For Sc2In (P6_3/mmc), the aim was to find the biaxial strain in the (11-20) plane at which the density came to 4.809 g/cm³, to within 0.005 g/cm³. This was done by calculations with PBE, using CP2K. Only the settings -0.5, 0, +0.5 and +1 % were open to calculation.

The value obtained in the first run, at −0.5 %, was 4.902 g/cm³. Because stretching a crystal usually lowers its density, and the value up to this point was too high, 0 % was taken as the next setting. It yielded 4.870 g/cm³. A linear estimate from the last two runs placed the target near +0.95 %. The run was made at the nearest available setting, +1 %, and gave 4.809 g/cm³. With 4.809 g/cm³ at +1 %, the target was met, and no further runs were needed. The search had taken three runs.